Search for a wanted density among crystals of two elements

Out of 10 crystals of two elements, one with a density of 3.77 g/cm³ is wanted, within 0.30 g/cm³. The density of each candidate is calculated separately, with PBE in VASP. Below is a table of the candidates and their known mean atomic mass.

```
candidate        mean atomic mass (u)
HfAl (P4/mmm)                   102.7
GeSe2 (Fdd2)                     76.9
TiIn (WC type)                   81.3
Sb3As (R-3m)                    110.1
Rh3Ru (Imm2)                    102.5
GeSe2 (P6_222)                   76.9
TaRu (P4/mmm)                   141.0
Mn2Si5 (P4/mmm)                  35.8
ZrS (NiAs type)                  61.6
NaTl (I4_1/amd)                 113.7
```

For crystals of two elements, earlier results indicate that the density is mostly higher where the mean atomic mass is higher. The choice of candidates follows this trend.

1. First, NaTl is calculated, giving 6.68 g/cm³.
2. The result is above the target. We therefore move to a crystal with a lower mean atomic mass, namely TiIn (81.3 u), which gives 6.70 g/cm³.
3. Contrary to the rule of thumb, TiIn moved the result further from the target. This shows that the mean atomic mass is not all that matters. We continue. Since the value is too high, the next choice is GeSe2 (Fdd2), with a lower mean atomic mass of 76.9 u. The result is 3.73 g/cm³.

The result lies within the tolerance, which makes this the crystal the search set out to find.